# The band gap of crystals that contain nitrogen and a search for a target value

The question is which of 15 crystals that contain nitrogen has a band gap of 2.726 eV, within 0.100 eV. The band gap is calculated for one candidate at a time, with rev-vdW-DF2 in CP2K. The crystal structures had been relaxed beforehand with a different method, PBEsol.

The table below lists the mean atomic mass of each candidate. These values are already known.

| candidate | mean atomic mass (u) |
|---|---|
| B2PN (P-4m2) | 17 |
| Sc2AlGa2N5 (R3m) | 33 |
| Si3N4 (I-43d) | 20 |
| MgSnN2 (R-3m) | 43 |
| WMo2N3 (C2/m) | 70 |
| ZrWMo4N6 (P3m1) | 62 |
| Y2Sc2InN5 (R3m) | 45 |
| Y2ScAlGa4N8 (C2/m) | 40 |
| ScAlBN3 (P3m1) | 21 |
| HfTiN (Cmmm) | 80 |
| Sc2InN3 (P-3m1) | 41 |
| WMoN2 (Imm2) | 77 |
| ZrTaNb2N4 (P-6m2) | 64 |
| Al2GaIn3N6 (Cm) | 46 |
| ScAlInN3 (P4mm) | 38 |

Within crystals that contain nitrogen, crystals with a higher mean atomic mass mostly show a smaller band gap. This comes from earlier results. It guides which candidate we try.

First, Sc2AlGa2N5 is calculated. Its band gap is 0.728 eV. This is below the target. A lower mean atomic mass should help. Si3N4 has a mean atomic mass of 20 u, and its result is 4.060 eV. Drawing a straight line through the two latest results gives a mean atomic mass of about 25 u. The nearest candidate left is ScAlBN3, with a mean atomic mass of 21 u. Its result is 2.677 eV. The result lies within the tolerance. So this is the crystal sought.